Among 11 crystals that contain boron, one with a minimum direct gap of 0.934 eV, within 0.200 eV, is sought. Calculations with LDA in Elk 10.4.9 are run one candidate at a time. The crystal structures were relaxed beforehand with another method, PBEsol. The candidates and their known mean atomic masses are listed below.

```
candidate	structure	mean atomic mass (u)
AlBSbP	P3m1	47.6
In2BP3	I-4m2	55.6
GaBP2	P-4m2	35.6
GaBAs2	P-4m2	57.6
BAs	wurtzite	42.9
BP	wurtzite	20.9
BAs	zinc blende	42.9
Al2BP3	P3m1	26.3
AlGaBN3	P3m1	24.9
BN	wurtzite	12.4
AlBN2	P3m1	16.5
```

For crystals that contain boron, earlier results link the mean atomic mass and the minimum direct gap. A higher mean atomic mass mostly means a smaller minimum direct gap. The choice of candidates follows this rule.

1. The search begins with BAs (wurtzite). Its minimum direct gap is 2.163 eV.
2. The result is above the target. The next choice is AlBSbP, with a higher mean atomic mass of 47.6 u. It gives 1.148 eV.
3. Too high. A crystal with a higher mean atomic mass is next. In2BP3 has 55.6 u and gives 0.272 eV.

The search ends without a match. From the results so far and the search rule, the wanted crystal should have a mean atomic mass between 47.6 u and 55.6 u. No untried candidate lies in that range. The closest result was that of AlBSbP, at 1.148 eV.